Screening of crystals that contain sulfur by effective electron mass

The question addressed was which of 8 crystals that contain sulfur would have an effective electron mass of 0.6 mₑ with a tolerance of 0.1 mₑ. Calculations with PBE in PySCF were performed on one candidate at a time. The atomic positions and cell shapes were taken from an earlier relaxation with PBEsol.

Earlier calculations had already provided the minimum direct gap for each candidate, as shown below.

```json
[
  {"candidate": "Zr3HfS8", "structure": "P-43m", "minimum direct gap (eV)": 0.9},
  {"candidate": "SrHf2PbS6", "structure": "Amm2", "minimum direct gap (eV)": 1.1},
  {"candidate": "Cs2HgS2", "structure": "Pbam", "minimum direct gap (eV)": 2.3},
  {"candidate": "Pb3TeSeS", "structure": "I4mm", "minimum direct gap (eV)": 0.4},
  {"candidate": "CdS", "structure": "zinc blende", "minimum direct gap (eV)": 1.1},
  {"candidate": "GeSnSeS3", "structure": "P1", "minimum direct gap (eV)": 1.8},
  {"candidate": "Cd5Se4S", "structure": "R3m", "minimum direct gap (eV)": 0.6},
  {"candidate": "Al2SeS", "structure": "Pmn2_1", "minimum direct gap (eV)": 1.9}
]
```

For crystals that contain sulfur, previous results indicated that the minimum direct gap and the effective electron mass mostly rose together, those with a larger minimum direct gap having a larger effective electron mass. This informed the selection.

For SrHf2PbS6, the first candidate, the calculated effective electron mass was 0.4 mₑ. To raise the result, a candidate with a larger minimum direct gap was selected, namely GeSnSeS3 (1.8 eV). It gave 0.3 mₑ. The result for GeSnSeS3 moved away from the target, contrary to the rule of thumb, which showed that the minimum direct gap was not the only factor. Being too low, the result led to the choice of Cs2HgS2, a crystal with a larger minimum direct gap of 2.3 eV, which yielded 0.5 mₑ. With this result the search was complete, as the crystal met the target.